Out of 10 films with (110) faces that contain gold, I looked for one with a work function of 4.84 eV, within 0.05 eV. Each candidate was calculated in turn using PBEsol in GPAW.

The table below lists the mean nearest-neighbour distance of each candidate, taken from earlier calculations.

| candidate | crystal structure | film | mean nearest-neighbour distance (Å) |
|---|---|---|---|
| Ta5Nb9Au6(110) | – | 12 Å, Au at the surface | 2.762 |
| Au3Sn2Bi(110) | – | 15 Å, Bi at the surface | 2.994 |
| MnZn2Au(110) | P4/mmm | 3.9 Å | 2.635 |
| AuPd(110) | P4/mmm | 8.0 Å | 2.787 |
| Cu5Au3Ir2(110) | – | 10 Å, Ir at the surface | 2.623 |
| MnAu2(110) | I4/mmm | 11.8 Å | 2.737 |
| CuAu2Sn(110) | P4mm | 5.0 Å | 2.716 |
| CaMg2Cd3Au6(110) | – | 7 Å, Mg at the surface | 2.850 |
| Y2AuHgPb2(110) | – | 10 Å, Hg at the surface | 2.929 |
| Hf4ZnAu(110) | – | 9 Å, Zn at the surface | 2.875 |

The choice of candidates was guided by earlier results for films with (110) faces that contain gold, in which a larger mean nearest-neighbour distance is mostly accompanied by a smaller work function. The search started with CaMg2Cd3Au6(110), giving a work function of 4.37 eV. The value is below the target, so the next candidate has a smaller mean nearest-neighbour distance. This is CuAu2Sn(110) (2.716 Å), which gives 4.80 eV. This lies close enough to the target of 4.84 eV, so the search ended with this crystal after two runs.